## Searching crystals of space group Imm2 that contain selenium for a target density

A density of 5.35 g/cm³ is wanted, within 0.20 g/cm³. The candidates are 13 crystals of space group Imm2 that contain selenium. Each is calculated in turn, with MACE-MPA-0+D3(BJ) in MACE 0.3.16. The candidates are listed below, with their known mean atomic mass.

| candidate | mean atomic mass (u) |
|---|---|
| Cd4Hg4TeSe4S3 | 111.98 |
| Al2SeS2 | 39.41 |
| Be3CdHgSe5 | 73.49 |
| WSeS | 98.29 |
| In2SeS2 | 74.55 |
| MoSeS | 68.99 |
| Mo2TeSe3 | 92.74 |
| Cd4Hg4Te3Se4S | 123.92 |
| Zn3CdHgSe5 | 90.40 |
| WMo3Se8 | 91.95 |
| LaSc3Se6 | 74.76 |
| Ga2SeS2 | 56.51 |
| W3MoSe8 | 106.60 |

Among crystals of space group Imm2 that contain selenium, a higher mean atomic mass has mostly been found together with a higher density. The choice of candidates is guided by this.

1. First, In2SeS2 is calculated. The result is 4.57 g/cm³.
2. The result is too low. A higher mean atomic mass is therefore sought. Zn3CdHgSe5 is chosen (90.40 u), and it gives 5.96 g/cm³.
3. Too high a value is found. Next comes LaSc3Se6, whose mean atomic mass is lower, at 74.76 u. The result is 4.94 g/cm³.

Among the untried candidates, none has a mean atomic mass between 74.76 u and 90.40 u. This interval is where the wanted crystal is expected, given the results so far and the search rule. The search is therefore ended without a hit. The closest value was 4.94 g/cm³, for LaSc3Se6.